Calculations with AM05 in ABINIT are used to find the strain along [001] under uniaxial stress at which the band gap of RbNbO3 (Amm2) equals 2.36 eV to within 0.02 eV. The crystal structures were relaxed with PBEsol beforehand. Only -2.4, -1.2, 0, +1.2 and +2.4 % are available as settings for the runs.

Starting at 0 %, the result is 2.16 eV. The value falls short of the target. To establish which way to go, a run at −2.4 % follows. It gives 1.98 eV.

By a linear estimate the target lies at about +2.7 %. The nearest setting, +2.4 %, is run next and gives 2.37 eV. This agrees with the target within tolerance, which ends the search.